At what biaxial strain in the (0001) plane does the volume per atom of Al3AsP2 (P-3m1) come to 17.26 Å³, within 0.03 Å³? Calculations with r2SCAN in GPAW 26.7.0 answer this. Results are available solely for 0, +1, +2 and +3 %.

The search starts at 0 %, with 16.84 Å³. The value so far is too low. Since stretching a crystal usually gives it more volume, the next run uses +1 %, which gives 17.05 Å³. By a straight line through the two latest runs, the target lies at about +2.0 %, so +2 % is next, giving 17.26 Å³. This meets the target within the tolerance and concludes the search.